Selecting from crystals that contain zinc by formation energy

Which of 13 crystals that contain zinc has a formation energy within 0.0900 eV/atom of −0.5063 eV/atom? Candidates are calculated one by one with r2SCAN in VASP.

For each candidate, the mean nearest-neighbour distance from earlier calculations is given below.

```
candidate        structure  mean nearest-neighbour distance (Å)
ZnCd3TeSe3            Amm2                                2.581
ZnPtSi        half-Heusler                                2.516
MgZnO2               P-4m2                                1.967
Zn2PbTe2Se              Cm                                2.638
MgZnGe2O4               Cm                                1.940
ZnSnN2                R-3m                                2.224
LaZn3Si2            P6/mmm                                2.678
Zn2SiO4               Cmmm                                1.814
Zn3Cd3Te4SeS            Pm                                2.581
ZnIn2TeSe3              Cm                                2.540
Mg3ZnS4              P-43m                                2.390
Zn2Cd2TeSe2S            P2                                2.487
ZnHgAs        half-Heusler                                2.800
```

For crystals that contain zinc, earlier results link a larger mean nearest-neighbour distance with a higher formation energy in most cases. Candidates are picked on that basis.

The first calculation, for ZnHgAs, yields a formation energy of 0.2357 eV/atom.

The value exceeds the target, so the search moves to a smaller mean nearest-neighbour distance. Zn2Cd2TeSe2S, at 2.487 Å, gives −0.7219 eV/atom.

On a linear estimate, the target corresponds to a mean nearest-neighbour distance of about 2.557 Å. Among the candidates not yet tried, ZnIn2TeSe3 is closest with 2.540 Å. Its result is −0.6821 eV/atom.

The value falls short of the target, so the search moves to a larger mean nearest-neighbour distance. Zn2PbTe2Se, at 2.638 Å, gives −0.4891 eV/atom.

The value falls inside the tolerance. This is the crystal the search was for.